Task: find the shear strain between [100] and [010] at which the minimum optical phonon frequency of Sc3AlN4 (C2/m) reaches 180 cm⁻¹, within 1 cm⁻¹. Each trial is a MACE-MPA-0 calculation in MACE 0.3.16. You may choose from 0, +2.25, +4.5 and +6.75 %, and no other settings are possible.

At 0 %, the first run gives 183 cm⁻¹. Since the starting setting was an extreme one and its result came out too high, the search can only move in one direction. Trying +4.5 % gives 167 cm⁻¹.

Next comes +2.25 %, between 0 % and +4.5 %, whose results lie on either side of the target. It gives 180 cm⁻¹. The target of 180 cm⁻¹ is now met within the tolerance, and the search is complete.